From a pool of 11 crystals that contain germanium, one candidate at a time is calculated with r2SCAN in VASP, with the goal of finding a volume per atom of 15.37 Å³ to within 0.70 Å³. The mean atomic mass, already known for every candidate, is listed below.

| candidate | structure | mean atomic mass (u) |
|---|---|---|
| RuGe3O8 | Immm | 37 |
| NbPdGe | P4/nmm | 91 |
| MnNiRhGe | F-43m | 72 |
| SrAg2Ge2 | I4/mmm | 90 |
| Pd2GePb | Pmn2_1 | 123 |
| SrPd2Ge2 | I4/mmm | 89 |
| Ni6Pd2Si7Ge | Pm | 52 |
| RuGe2 | I4/mmm | 82 |
| Si5Ge3Sn2 | R3m | 60 |
| TlGeI3 | cubic perovskite | 132 |
| GeSn2 | P-3m1 | 103 |

Earlier results for crystals that contain germanium indicate that those with a higher mean atomic mass mostly also have a larger volume per atom, and this trend guides the choice of candidates.

SrAg2Ge2 is calculated first and gives 21.51 Å³.

With the value too high, a lower mean atomic mass is sought, and MnNiRhGe (72 u) is selected. It returns 13.07 Å³.

A straight line through the last two results places the target at a mean atomic mass of about 77 u. Of the remaining candidates, RuGe2 (82 u) comes closest and gives 15.09 Å³.

The target is reproduced within the tolerance, and this crystal is accordingly selected.